## Screening films with (11-20) faces for a given surface energy

The search looks among 10 films with (11-20) faces for one with a surface energy of 1.375 J/m², within 0.030 J/m². Each candidate is calculated in turn with EAM in LAMMPS.

Earlier calculations give the mean nearest-neighbour distance of each candidate. The table below lists them.

```
candidate       crystal structure   film  mean nearest-neighbour distance (Å)
FePd(11-20)                  R-3m  6.7 Å                                 2.58
TiAl(11-20)               WC type  4.3 Å                                 2.77
NiPd(11-20)               WC type  6.6 Å                                 2.54
AgW2(11-20)             CdI2 type  9.3 Å                                 2.74
Al5Ni2(11-20)                R-3m  5.6 Å                                 2.51
AgPt(11-20)                  R-3m  5.6 Å                                 2.64
AgAu2Pd(11-20)              P-6m2  4.3 Å                                 2.67
Al3Ag(11-20)                P-6m2  4.3 Å                                 2.73
Co2NiPd(11-20)               R-3m  5.1 Å                                 2.47
Al3Cu(11-20)                 R-3m  8.5 Å                                 2.59
```

The search was guided by earlier results for films with (11-20) faces. In these, the surface energy is mostly lower where the mean nearest-neighbour distance is larger.

The search starts with FePd(11-20). The result is 1.818 J/m². The result is too high. The next crystal, AgW2(11-20), has a larger mean nearest-neighbour distance of 2.74 Å. It yields 1.711 J/m². This is too high. A crystal with a larger mean nearest-neighbour distance is next. This is TiAl(11-20), with a mean nearest-neighbour distance of 2.77 Å. It gives 1.347 J/m². This crystal is therefore the one sought.